# Search over pressure for a chosen lattice parameter c of ZrSnS4 (P2/m)

I want the pressure that brings the lattice parameter c of ZrSnS4 (P2/m) to 6.3786 Å, within 0.0030 Å, and I find it through PET-MAD-S 1.6+D3(BJ) calculations in UPET 0.3.1. Only the following settings can be used for a run: 0, 0.5, 1, 1.5 and 2 GPa.

The first run, at 0 GPa, gives 6.3903 Å. The value so far is too high. Since pressure usually shortens the lattice parameters, I moved to 1 GPa, which gave 6.3640 Å. A linear estimate from the last two runs puts the target near 0.44 GPa, so I run at 0.5 GPa, the closest setting available. It gives 6.3767 Å. The search is complete after three runs, as the result falls within the tolerance.

I collect all of the runs in the following table, in the order in which they were made.

```
pressure (GPa)   c (Å)
0               6.3903
1               6.3640
0.5             6.3767
```